Among 13 crystals that contain selenium, the search looks for a bulk modulus of 33.9 GPa, within 2.0 GPa. Each candidate is calculated in turn with PET-OMat-S in UPET.

Known mean nearest-neighbour distance of the candidates, from earlier calculations, is listed below.

```
candidate       structure  mean nearest-neighbour distance (Å)
Cu3AsSe4            P-43m                                 2.42
CdPb2Te2Se         I4/mmm                                 2.89
LiPSe2             P4/mmm                                 2.60
Ca3SeS2             P-6m2                                 2.88
Al2GaCd3As3Se3         Cm                                 2.52
Pb2Se3S              R-3m                                 2.80
Cu3AsSe3S             R3m                                 2.34
Na8SeS3             Pm-3m                                 2.87
Hf5Se4               I4/m                                 2.76
Mg3SnPb2Se6          C2/m                                 2.86
CsRbLu2Se4           C2/m                                 3.01
MgPbSeS            P4/mmm                                 2.89
ZnCd2TeSe2           Immm                                 2.82
```

Earlier results show a pattern for crystals that contain selenium. Those with a larger mean nearest-neighbour distance mostly have a lower bulk modulus, which guides the next pick.

For LiPSe2, the first candidate, the result is 66.3 GPa. The result exceeds the target, so the search moves to a larger mean nearest-neighbour distance: CdPb2Te2Se (2.89 Å) yields 34.2 GPa. This crystal is the one looked for, found after two runs.